### Pressure as a control on the minimum direct gap of Ca2TiSnO6 (P4/mmm)

We ask at which pressure the minimum direct gap of Ca2TiSnO6 (P4/mmm) reaches 2.53 eV, within 0.01 eV, and answer this with calculations using PBEsol in Quantum ESPRESSO. We restrict the runs to 0, 3, 6, 9 and 12 GPa, and no intermediate settings are computed.

The first run, at 0 GPa, gives 2.47 eV. With the first run at the edge of the range and its value too low, every remaining candidate lies on one side. The search turns to 6 GPa and obtains 2.52 eV. The value now falls within the tolerance, which ends the search after two runs.